The task is to determine the pressure that brings the effective hole mass of MgSnO2 (P4mm) to 0.86 mₑ ± 0.05 mₑ, by calculations with PBE+D3(BJ) in Quantum ESPRESSO. Runs can be performed at 0, 2, 4 and 6 GPa and at no other settings.

At 0 GPa, the starting point, the result is 1.62 mₑ. A value too high at the extreme setting leaves settings on one side only. Of these, 2 GPa comes next. Its result is 0.85 mₑ.

With the target at 0.86 mₑ, the result falls within the tolerance. The search therefore stops. An interpolation between the runs places the exact value of 0.86 mₑ near 1.97 GPa.